### Screening crystals that contain sulfur by minimum direct gap

The question is which of 9 crystals that contain sulfur reaches a minimum direct gap of 0.715 eV, to within 0.070 eV. Each candidate is calculated separately with PBEsol, using GPAW. All structures had first been relaxed with PBE. The properties were then calculated with another method. The mean atomic mass is known for all candidates and is given below.

```
candidate	structure	mean atomic mass (u)
BaAg2S2	P-3m1	83.4
Na2ZnS2	P2_1/c	35.1
Be3Cd3Se5S	P3m1	65.9
Pb6Se5S	P2/m	139.2
ZnSO4	F-43m	26.9
Cd3TeSeS	Imm2	96.0
ZnCd2Se2S	Cm	80.0
Zn4S3O	P-43m	46.7
NbAlCd2S6	R3	53.7
```

The choice is guided by earlier results for crystals that contain sulfur. In these, the crystals with a higher mean atomic mass mostly have a smaller minimum direct gap.

The first calculation is for NbAlCd2S6 and gives 0.971 eV. Too high. Following the rule of thumb, we pick Be3Cd3Se5S, with a higher mean atomic mass of 65.9 u. The result is 0.843 eV. From the last two results, a straight line points to a mean atomic mass near 78.1 u. ZnCd2Se2S is nearest among those left, with 80.0 u, and gives 0.653 eV. This crystal meets the target of 0.715 eV within the tolerance. The search ends here, after three runs.